**Screening crystals that contain zinc by their transverse speed of sound**

The task is to find, among 12 crystals that contain zinc, a crystal whose transverse speed of sound is 3.47 km/s, allowing a deviation of 0.06 km/s. We calculate the candidates one after another with PBEsol in GPAW 26.7.0. Before we begin, it is helpful to see the mean nearest-neighbour distance of each candidate. The values in the table come from earlier calculations.

| candidate | structure | mean nearest-neighbour distance (Å) |
|---|---|---|
| ZnBeS2 | P3m1 | 2.16 |
| ZnBeGeSnP4 | I-4 | 2.27 |
| MgHfZnSnO6 | R3 | 2.02 |
| MgZnSe2 | P6_3mc | 2.47 |
| ZnTe | P6_422 | 2.66 |
| Zn2TeSe | Pmc2_1 | 2.49 |
| ZnPd | P4/mmm | 2.63 |
| ZnS | wurtzite | 2.32 |
| Zn6TeS5 | P31m | 2.34 |
| ZnAlGaSe4 | I-4 | 2.42 |
| MnZn3 | Cu3Au type | 2.64 |
| ZnSiP2 | I-42d | 2.28 |

Earlier results for crystals that contain zinc show that those with a larger mean nearest-neighbour distance mostly have a lower transverse speed of sound. We use this trend to guide our choice.

To begin with, we calculate ZnAlGaSe4 and find a transverse speed of sound of 2.31 km/s.

The result lies below the target. We therefore turn to MgHfZnSnO6, which has a smaller mean nearest-neighbour distance of 2.02 Å, and obtain 3.45 km/s.

Its value matches the target of 3.47 km/s within the tolerance, so this crystal is the one we sought.